For Mg2ZnO3 (I4/mmm), the biaxial strain in the (001) plane is changed until the static permittivity is 13.30, within 0.02. All runs are done with PBEsol in VASP. Only the values -1.6, -0.8, 0, +0.8 and +1.6 % can be sampled in the calculations.

The search begins at 0 %, which gives 13.73.

The value is too high. A second run, at -1.6 %, is needed to see which way to go. It gives 13.24.

A setting between -1.6 % and 0 % is next, since the target lies between their results. At -0.8 %, the value is 13.30.

At -0.8 %, the value is 13.30. This meets the target of 13.30. The search took three runs.